Target: a density of 4.134 g/cm³ for SiO2 (rutile), within 0.007 g/cm³. Setting varied: biaxial strain in the (001) plane. Each run is calculated with PBEsol in Quantum ESPRESSO. Runs are available only at the following settings: 0, +0.75, +1.5 and +2.25 %.

A first calculation at 0 % gives 4.229 g/cm³.

The current value is too high. Since stretching a crystal usually lowers its density, the next run uses +1.5 %, which gives 4.136 g/cm³. That lies within the tolerance, which ends the search.